This entry seeks, among 16 crystals of space group C222_1, one with a density of 2.961 g/cm³, within 0.100 g/cm³. The density is calculated for one candidate at a time with PBE in VASP.

Below, the candidates appear with their mean atomic mass, which is known in advance.

```
candidate	mean atomic mass (u)
GaIn2P3	65.4
AlGa2AsPN	47.7
Zn5Te2SeS2	72.5
Si2Ge3Pb	80.2
Li2AlGaO4	21.8
CO2	14.7
TiTaSiC3	48.8
AlPO4	20.3
Zn2CdTe3	104.3
AlGa2As3	65.2
Ga3AsP2	57.7
In3AsP2	80.2
Al3SbAs2	58.8
Li2GaInO4	32.8
Li2CdSiO4	27.3
GaIn2Sb3	110.8
```

Among crystals of space group C222_1, a higher mean atomic mass has mostly gone with a higher density in earlier results, and the search uses this to choose.

For TiTaSiC3, the first candidate, the calculation gives 6.411 g/cm³.

Since the result exceeds the target, CO2 follows, its mean atomic mass being lower at 14.7 u. The result is 2.991 g/cm³.

The search ends here, since this crystal meets the target of 2.961 g/cm³.